Which biaxial strain in the (001) plane gives SrLi2Nb2O7 (I4/mmm) a mean nearest-neighbour distance of 2.014 Å, within 0.002 Å? Runs with PBEsol in VASP settle it. Runs are possible only at the following settings: -3, -1.5, 0, +1.5 and +3 %.

Starting at 0 % gives 2.026 Å.

The current value is too high. It is known that stretching a crystal usually moves its atoms apart. This points to -1.5 %, and the run there gives 2.019 Å.

A straight line through the two latest runs points to about -2.6 %. The run at -3 %, closest to it, gives 2.014 Å.

That result is close enough to 2.014 Å. The search stops after three runs.